Looking through crystals of two elements for the right electron mean free path at 300 K

Which of these 11 crystals of two elements has an electron mean free path at 300 K of 4 nm, within 1 nm? We calculate the electron mean free path at 300 K one candidate at a time with PBEsol in the unnamed plane-wave code. We already have the Fermi velocity for all candidates from earlier work, as follows.

```
candidate   structure  mean Fermi velocity (×10⁵ m/s)
CuAu2          I4/mmm                            10.3
Ir3Mo           P-6m2                             4.7
AgAu3            Pmm2                            11.0
Pt3Rh            Cmmm                             3.4
VH2          fluorite                             3.6
ScAl        CsCl type                             4.5
HfC         rock salt                             6.0
SrSi2            R-3m                             4.4
NiCu3            Pmmm                             4.8
ScGa3      Cu3Au type                             6.9
Ta3W            Fm-3m                             6.4
```

We lean on earlier results for crystals of two elements, in which a higher Fermi velocity mostly goes together with a longer electron mean free path at 300 K.

Starting with Ta3W, we get an electron mean free path at 300 K of 6 nm. The result is above the target, so the next pick has a lower Fermi velocity. That is HfC, with 6.0 ×10⁵ m/s, and it gives 24 nm. For HfC the result moved away from the target, which shows that the Fermi velocity alone does not settle it. The search continues. To bring the value down to the target, we chose a crystal with a lower Fermi velocity, namely Pt3Rh at 3.4 ×10⁵ m/s. The result is 4 nm. This is the one we were looking for, found after three runs.